Screening crystals of three elements by band gap

This search goes through 9 crystals of three elements one at a time, calculating the band gap with rev-vdW-DF2 in VASP, until one reaches 0.699 eV within 0.100 eV. The geometries used here come from an earlier relaxation with PBE.

Each candidate's mean atomic mass, already known, is given below.

| candidate | mean atomic mass (u) |
|---|---|
| Fe5Co2Pd3 (P4/mmm) | 71.64 |
| GeCO4 (Cc) | 24.77 |
| BaReO3 (P6_3/mmc) | 74.31 |
| K2CO3 (C2/c) | 23.03 |
| Ni3IrSi8 (R-3m) | 49.41 |
| ScAlN2 (P4/mmm) | 24.99 |
| Zn2SeS (Pmc2_1) | 60.45 |
| Zr3HfO8 (Amm2) | 48.35 |
| Mg6AlSn (P-6m2) | 36.44 |

Going by earlier results for crystals of three elements, candidates with a higher mean atomic mass should mostly have a smaller band gap, so the choice is made on that basis.

We began with Mg6AlSn, which gives 0.000 eV. Below the target, hence a lower mean atomic mass: ScAlN2, with 24.99 u, gives 0.706 eV. So this is the one, and the search is complete after two runs.